Matching a desired electronic permittivity within a set of crystals that contain gallium

In this example we ask which of 10 crystals that contain gallium has an electronic permittivity of 5.24, within 0.20. The electronic permittivity is calculated for one candidate at a time, using r2SCAN in the unnamed code. All structures had been relaxed beforehand, using PBEsol. The following table gives the band gap for every candidate. These values were obtained in earlier calculations.

| candidate | structure | band gap (eV) |
|---|---|---|
| GaAlN2 | Pmc2_1 | 3.5 |
| AlGaAsP | R3m | 1.7 |
| Ga6AsP5 | P3m1 | 1.7 |
| ScAl2Ga3N6 | P3m1 | 3.1 |
| MgScGaSnN4 | Pm | 1.7 |
| GaAlN2 | R3m | 3.2 |
| ScGa2InN4 | P3m1 | 1.5 |
| Ga2AsP | R3m | 1.5 |
| ScAl3Ga2N6 | Cm | 3.6 |
| Ga6PN5 | P31m | 1.8 |

Among crystals that contain gallium, a larger band gap has mostly gone together with a lower electronic permittivity in earlier results. This helps us decide which candidate to try next.

To begin with, we calculate MgScGaSnN4 and find an electronic permittivity of 5.76.

The result lies above the target. We therefore turn to Ga6PN5, which has a larger band gap of 1.8 eV, and obtain 6.39.

This is a step in the wrong direction, although the rule of thumb suggested otherwise. The band gap is clearly not all that counts, as the case of Ga6PN5 shows. Since the value is too high, the next candidate should have a larger band gap. We take ScAl2Ga3N6 (3.1 eV) and find 5.20.

Since the value lies within the tolerance, this is the crystal we set out to find. In total the search required three runs.